### Screening crystals that contain indium for a specified band gap

Among 14 crystals that contain indium, one is sought whose band gap lies within 0.06 eV of 1.20 eV. Each candidate is calculated in turn with r2SCAN in VASP.

Values of mean nearest-neighbour distance from earlier calculations are given for all candidates in the table below.

<table>
<tr><th>candidate</th><th>mean nearest-neighbour distance (Å)</th></tr>
<tr><td>Al2In4Sb3P3 (Cm)</td><td>2.57</td></tr>
<tr><td>In4Sb2AsP (Pm)</td><td>2.66</td></tr>
<tr><td>ScAl2InAs4 (P4/mmm)</td><td>2.71</td></tr>
<tr><td>GaIn2Sb3 (P-3m1)</td><td>2.96</td></tr>
<tr><td>In4AsP3 (Amm2)</td><td>2.57</td></tr>
<tr><td>InP (P4_2/mnm)</td><td>2.54</td></tr>
<tr><td>GaIn3Te2S2 (F222)</td><td>2.82</td></tr>
<tr><td>In2AsP (Pmm2)</td><td>2.58</td></tr>
<tr><td>ZnGaInTe4 (I-4)</td><td>2.67</td></tr>
<tr><td>In2Ag2Te3Se (C2)</td><td>2.70</td></tr>
<tr><td>GdInN2 (R-3m)</td><td>2.40</td></tr>
<tr><td>La2InAu2Ge (P3m1)</td><td>2.87</td></tr>
<tr><td>InCdS2Br (C2/m)</td><td>2.64</td></tr>
<tr><td>MgIn2SnAs4 (P1)</td><td>2.61</td></tr>
</table>

Earlier results for crystals that contain indium show that those with a larger mean nearest-neighbour distance mostly have a smaller band gap. This guides the choice of candidates. Candidate 1: GdInN2. Result: 1.52 eV. This is too high, so a crystal with a larger mean nearest-neighbour distance is taken next: InP, with 2.54 Å. It gives 1.18 eV. That identifies the crystal in question, and the search stops here.